Search for the biaxial strain in the (001) plane at which TiRu2W (P4/mmm) reaches a target density of states near the Fermi level

This section describes a search for the biaxial strain in the (001) plane that brings the density of states near the Fermi level of TiRu2W (P4/mmm) to 0.75 states/eV per atom, with a tolerance of 0.01 states/eV per atom. All runs use PBEsol in GPAW. The available settings are limited to -3, -1.5, 0, +1.5 and +3 %, and no runs are possible at other values.

The initial setting is 0 %, for which the calculation gives 0.72 states/eV per atom.

This value is below the target. Since the direction of the required change cannot be inferred from a single run, a second run is made at +1.5 %, which gives 0.75 states/eV per atom. This result is accepted as within the tolerance, and the search is concluded.